Using LDA in CP2K 2026.2, we search for the pressure that gives Si5Ge3C4 (Pm) a lattice parameter b of 2.842 Å, within 0.007 Å. The settings available for the runs were 0, 5, 10 and 15 GPa, and no others.

We start at 0 GPa, which gives 2.933 Å. The value so far is too high. Since pressure usually shortens the lattice parameters, the next setting should lie on the side that corrects this, so we try 10 GPa, which gives 2.843 Å. Since the result now agrees with the target within the tolerance, no further runs are needed.